**The mean nearest-neighbour distance of Ba2ZrPbO6 (P4/mmm) as a function of biaxial strain in the (110) plane, and where it hits the target**

The aim is to find the biaxial strain in the (110) plane at which Ba2ZrPbO6 (P4/mmm) has a mean nearest-neighbour distance of 2.2734 Å, to within 0.0010 Å. The runs use vdW-DF-C09 in SIESTA 5.4.2. The settings available for the runs are -1, -0.5, 0, +0.5 and +1 %, and no others.

The search opens with a run at −1 %, which gives 2.2595 Å.
Because stretching a crystal usually moves its atoms apart and the current value is too low, the next setting to try is −0.5 %. This yields 2.2672 Å.
A straight line through the last two runs reaches the target at about −0.10 %. The nearest available setting is 0 %, which gives 2.2734 Å.
That meets the target: at 0 % the value is 2.2734 Å. This took three runs.